I wanted to know at which pressure the density of NiCu3 (Cmmm) would come to 8.84 g/cm³, within 0.02 g/cm³. This was worked out with EAM calculations in LAMMPS 22 Jul 2025. Calculations could be done only for the settings 0, 1.5, 3, 4.5 and 6 GPa, and no values between or beyond these were available.

The search began at 3 GPa, with a result of 8.94 g/cm³. At this point the value was too high. From physics, pressure raises the density. Following this, 0 GPa was run next and gave 8.73 g/cm³. The last two runs, joined by a straight line, pointed to about 1.6 GPa. Since the nearest available setting was 1.5 GPa, the run was made there. It gave 8.84 g/cm³. Since this lay within the tolerance, no further runs were needed, and three runs had been made in total.